Electron affinity among films with (110) faces

For 14 films with (110) faces, the electron affinity is not yet known. The crystal that reaches 3.0 eV, within 0.1 eV, is located by calculating the candidates successively with HSE06@PBE in GPAW. Before these calculations, the structures were relaxed with a different method, PBEsol. The band gap of each candidate, known from earlier calculations, is listed in the table below.

| candidate | crystal structure | film | band gap (eV) |
|---|---|---|---|
| CsKS(110) | half-Heusler | 8.2 Å | 2.516 |
| BaSrF4(110) | – | 8 Å, Ba at the surface | 7.204 |
| Na3Li3I2Cl4(110) | P2/m | 3.5 Å | 4.632 |
| MgCdS2(110) | P4/mmm | 15.9 Å | 1.143 |
| In5As2P3(110) | – | 10 Å, As at the surface | 1.529 |
| AlGaInP3(110) | C222_1 | 10.6 Å | 1.389 |
| ZnCd2Te3(110) | Cmc2_1 | 4.4 Å | 3.175 |
| Ge2SnPb3Te6(110) | – | 10 Å, Ge at the surface | 0.642 |
| InAlSb2(110) | I-42d | 9.0 Å | 1.274 |
| GaAlN2(110) | P4/mmm | 4.1 Å | 2.122 |
| CsRbCl2(110) | P4/mmm | 6.7 Å | 5.773 |
| SiO2(110) | rutile | 14.8 Å | 5.913 |
| LiZnP(110) | – | 8 Å, Li at the surface | 2.041 |
| CdS(110) | zinc blende | 14.4 Å | 2.350 |

Within films with (110) faces, earlier calculations show that a smaller electron affinity mostly accompanies a larger band gap. Candidates are chosen with this in mind.

The first candidate is CsKS(110), for which the electron affinity comes out as 1.4 eV. This is too low, so a crystal with a smaller band gap is taken next: Ge2SnPb3Te6(110), whose band gap is 0.642 eV. It gives 4.0 eV. According to a linear estimate, a band gap of approximately 1.363 eV should meet the target. The nearest of the remaining crystals is AlGaInP3(110), whose band gap is 1.389 eV, and the calculation gives 4.1 eV. The calculation for AlGaInP3(110) does not follow the rule of thumb, as the result moves away from the target. Other factors besides the band gap are evidently involved, and further candidates are considered. As the result exceeds the target, the next candidate should have a larger band gap. GaAlN2(110), with 2.122 eV, gives 3.0 eV. This value agrees with the target of 3.0 eV within the tolerance, so this crystal is the one sought.